**Finding the biaxial strain in the (001) plane that gives BeSO4 (I-4) a chosen minimum direct gap**

We seek the biaxial strain in the (001) plane at which BeSO4 (I-4) has a minimum direct gap of 7.252 eV, to within 0.010 eV, and we use PBEsol in Quantum ESPRESSO to find it. The setting must come from the list -2.4, -1.2, 0, +1.2 and +2.4 %, as these are the only values at which a run is possible.

The first run, at +1.2 %, gives 7.130 eV.

The result lies below the target. Since a single run does not show the direction, we try 0 % next and obtain 7.191 eV.

A straight line through the two latest runs meets the target near -1.2 %. The closest setting on offer is -1.2 %. It returns 7.249 eV.

The value falls within the tolerance, which concludes the search.

For reference, the next table gathers all of these runs in the sequence in which they were performed.

```json
[
  {"strain (%)": 1.2, "minimum direct gap (eV)": 7.130},
  {"strain (%)": 0, "minimum direct gap (eV)": 7.191},
  {"strain (%)": -1.2, "minimum direct gap (eV)": 7.249}
]
```